Search over pressure for a target volume per atom of Sr2TiSnO6 (Fm-3m)

This search looks for the pressure that gives Sr2TiSnO6 (Fm-3m) a volume per atom of 12.3 Å³, within 0.1 Å³. All runs use PET-OMat-S in UPET. Calculations can be done for 0, 5, 10 and 15 GPa and for no other settings.

The first run is at 0 GPa. It gives 13.1 Å³.

Current value: too high. Since pressure lowers the volume per atom, the search moves toward 10 GPa. The run at 10 GPa gives 12.4 Å³.

The target was 12.3 Å³. This result is within the tolerance. No further runs are needed.